A wanted ionisation energy within a set of films that contain tin

Which of these 11 films that contain tin has an ionisation energy of 8.56 eV, within 0.20 eV? We calculate the ionisation energy with HSE06@PBE in GPAW, one candidate at a time. The crystal structures were relaxed beforehand with a different method, PBE.

Earlier calculations provide the band gap for all candidates, listed here.

```
candidate          crystal structure    film  band gap (eV)
SiSnC2(110)                    I-42d  10.1 Å            1.2
Ge2SnTe2Se(010)                   Cm   4.2 Å            1.2
SnSe2(110)                     I-42d   8.9 Å            2.2
Cs2SnI4Br2(101)               I4/mmm   6.8 Å            1.6
Si2SnO6(001)                    C2/c  10.2 Å            3.0
SnSiO4(010)                     Cmmm   6.5 Å            3.2
SnS2(110)                      I-42d   8.7 Å            2.6
SrSnO3(001)                     Pnma   8.7 Å            2.6
Rb2SnF6(10-10)                 P-3m1  21.4 Å            7.5
Ge2SnTeSe2(11-20)               P3m1   8.3 Å            1.2
Na4SnS4(001)                 P-42_1c  10.5 Å            3.0
```

Earlier results for films that contain tin suggest a trend: a larger band gap usually comes with a higher ionisation energy. The choice of candidates follows this trend.

Our first calculation is for Rb2SnF6(10-10), with a result of 9.28 eV. That is too high, so we turn to a crystal with a smaller band gap: SnSiO4(010), with 3.2 eV. It gives 8.87 eV. Since we are above the target, we move to a smaller band gap. The candidate is Si2SnO6(001) (3.0 eV), and it gives 8.66 eV. This result agrees with 8.56 eV within the tolerance, and the search ends with this crystal after three runs.